### Screening crystals of space group P-43m for a given band gap

Which of 8 crystals of space group P-43m has a band gap of 2.56 eV, within 0.09 eV? The band gap is calculated with WC in GPAW, one candidate at a time. The calculations start from structures already relaxed with PBE. Already available for each candidate is its mean atomic mass, as follows.

```
candidate   mean atomic mass (u)
Rb3NaLi4S4                  36.3
Ga4PN3                      44.0
Ga4P3N                      48.2
AlIn3P4                     61.9
NaLi4Tl3S4                  66.0
K3NaLi4S4                   24.7
NaLi4Ag3S4                  41.9
Al3InP4                     40.0
```

Among crystals of space group P-43m, a higher mean atomic mass mostly goes with a smaller band gap, according to earlier results. The choice of candidate follows this. Ga4P3N comes first. Its band gap is 0.00 eV. Too low, so the search moves to a lower mean atomic mass. K3NaLi4S4, at 24.7 u, gives 2.62 eV. This crystal is the one that was looked for, so the search ends here.